Picking a crystal from crystals of three elements by its band gap

Which of 10 crystals of three elements had a band gap of 0.58 eV, within 0.08 eV? To find out, we calculated the band gap of one candidate at a time, using TPSS in VASP 6.6.1. We began by looking up the formation energy of each candidate, which earlier calculations had already provided. These values are collected here.

| candidate | structure | formation energy (eV/atom) |
|---|---|---|
| Zn3Te2Se | Imm2 | -0.491 |
| In3SbAs2 | I-4m2 | -0.138 |
| CdPbTe2 | R-3m | -0.340 |
| TaCu3S4 | P-43m | -0.537 |
| Tl3AsSe3 | R3m | -0.327 |
| CsPbI3 | cubic perovskite | -1.122 |
| In4As3P | Pm | -0.197 |
| LiInO2 | I4_1/amd | -1.784 |
| TaSiC2 | P3m1 | 0.044 |
| InAg2Au | P3m1 | -0.005 |

Our choice was guided by earlier results for crystals of three elements. In those, a higher formation energy had mostly come with a smaller band gap.

The search started with In3SbAs2. The calculation gave 0.00 eV. The result was below the target. We therefore picked Zn3Te2Se, with a lower formation energy of -0.491 eV/atom, and got 1.23 eV. We drew a straight line through the last two results. It reached the target at a formation energy of about -0.304 eV/atom, so we took Tl3AsSe3, the closest remaining candidate at -0.327 eV/atom. It gave 0.57 eV. Since this matched the target of 0.58 eV closely enough, we had found the crystal we wanted.